This section records a search for the biaxial strain in the (001) plane at which the density of TiMoSi4 (Amm2) equals 4.953 g/cm³ to within 0.009 g/cm³. All runs used PET-MAD-S 1.6 in UPET 0.3.1. The answer has to come from runs at 0, +1, +2 and +3 %, as I cannot run at any other setting.

At 0 %, the first run gives 5.137 g/cm³.

The current value is too high. From physics, stretching a crystal usually lowers its density. The next setting is therefore +1 %, and there the value is 5.081 g/cm³.

The linear estimate from the last two runs is about +3.3 %. I used +3 %, the nearest setting available, and it gives 4.951 g/cm³.

I accepted this value, since it lies within the tolerance, and made no further runs.

The following table repeats each run described above, in the sequence in which it was made.

| strain (%) | density (g/cm³) |
|---|---|
| 0 | 5.137 |
| 1 | 5.081 |
| 3 | 4.951 |